At which biaxial strain in the (001) plane does the Drude plasma energy of TiH2 (fluorite) come to 2.846 eV, within 0.008 eV? This is answered with calculations using PBE in VASP 6.6.1. At settings other than -1, 0, +1 and +2 %, no runs could be done.

Starting at 0 % gives a value of 2.881 eV. Because the value is too high and one run gives no direction, a second calculation is done at +2 %. The result is 2.999 eV.

A linear estimate based on the last two runs points to about −0.6 %. We therefore run at −1 %, the closest available setting, and obtain 2.846 eV. This is within the tolerance, so the search ended after three runs.